Worked example: finding the biaxial strain in the (110) plane at which Sc3TiN4 (Pm-3m) reaches a chosen volume per atom

Here is a search problem. For Sc3TiN4 (Pm-3m), at which biaxial strain in the (110) plane does the volume per atom come to 10.345 Å³ within 0.020 Å³? The runs use PET-OMAD-S in UPET. Only the settings -1.5, -0.75, 0, +0.75 and +1.5 % are open to us, so we work with these.

The first run, at 0 %, gives 10.571 Å³. The value so far is too high. Since stretching a crystal usually gives it more volume, the next setting should be -1.5 %. It gives 10.332 Å³. That is close enough to the target of 10.345 Å³, and we can stop.